## Searching films with (10-10) faces for a wanted work function

We have 14 films with (10-10) faces. We want one with a work function of 4.12 eV, give or take 0.04 eV. Each candidate is calculated in turn, using PBEsol in Quantum ESPRESSO 7.5. Each candidate's mean nearest-neighbour distance is known from earlier calculations. The table lists them.

| candidate | crystal structure | film | mean nearest-neighbour distance (Å) |
|---|---|---|---|
| Ti2Ga(10-10) | P6_3/mmc | 3.9 Å | 2.5849 |
| TaNbN2(10-10) | P-3m1 | 5.0 Å | 2.1035 |
| VInC2(10-10) | P6_3mc | 14.8 Å | 1.9435 |
| Be2Fe(10-10) | P6_3/mmc | 7.2 Å | 2.1384 |
| Zr4PN3(10-10) | – | 11 Å, P at the surface | 2.3153 |
| NiTe(10-10) | NiAs type | 10.3 Å | 2.5765 |
| CuRhO2(10-10) | R-3m | 3.5 Å | 1.8225 |
| Nb6C5N(10-10) | P-31m | 13.8 Å | 2.1663 |
| AlCu(10-10) | R-3m | 6.3 Å | 2.4771 |
| RhPb(10-10) | P6/mmm | 6.5 Å | 2.7146 |
| NbCu(10-10) | NiAs type | 10.3 Å | 2.3826 |
| HfTiN2(10-10) | P-3m1 | 8.9 Å | 2.0493 |
| TiWGe(10-10) | P-62m | 12.1 Å | 2.5424 |
| ZrRuAs(10-10) | P-62m | 17.0 Å | 2.5763 |

We can use a trend seen in films with (10-10) faces. Those with a larger mean nearest-neighbour distance mostly have a smaller work function.

Candidate one is NiTe(10-10), with a result of 4.68 eV.

Since the value exceeds the target, the next candidate should have a larger mean nearest-neighbour distance. This is RhPb(10-10), at 2.7146 Å, which yields 4.12 eV.

That is our crystal. In total we made two runs.